**Candidates among crystals of space group Fm-3m for a required effective electron mass**

For 13 crystals of space group Fm-3m, the effective electron mass is computed one by one with r2SCAN using VASP 6.6.1, until a value of 0.200 mₑ within 0.020 mₑ is found. In the following table, the band gap known from earlier calculations is shown for each candidate.

```
candidate,band gap (eV)
ZrSnPb2O6,3.033
La2ScAlO6,3.670
Cs2SnBr6,1.818
Cs2PbF6,4.506
Sr6BiPN2,0.701
Na6AgAuO2,1.010
Cs2SiCl6,3.872
K3LaBr6,4.476
NaLaSn2O6,2.498
Cs2SnI6,0.455
Sr6BiSbN2,0.558
K3P,1.449
Li2NbBiO6,1.441
```

For crystals of space group Fm-3m, a larger effective electron mass has mostly been found together with a larger band gap in earlier results, and candidates are chosen on this basis.

A first calculation is made for Cs2PbF6, giving 1.157 mₑ.

As the value lies above the target, Sr6BiSbN2 is selected, having a smaller band gap of 0.558 eV. It gives 0.218 mₑ.

The crystal looked for is thus identified, its result matching the target of 0.200 mₑ.